The question now is at which shear strain between [11-20] and [1-100] the mean nearest-neighbour distance of Y2CN2O2 (P-3m1) reaches 1.8066 Å, to within 0.0007 Å. I answer it with optB88-vdW calculations in SIESTA 5.4.2. Runs are possible at 0, +2.25, +4.5 and +6.75 %, and at no other settings.

To start, I take 0 % and get 1.8157 Å. My first run used a setting at one end of the range, and the value came out too high. That leaves settings on one side only, so I try +4.5 % next, which gives 1.8081 Å.

I have not gone far enough yet, although the direction is right. At +6.75 % I get 1.8045 Å. The target 1.8066 Å lies between the results for +4.5 % and +6.75 %, which are neighbouring settings, but neither is close enough. The nearer of the two is +4.5 %, with 1.8081 Å. A straight line between them would reach the target at about +5.4 %.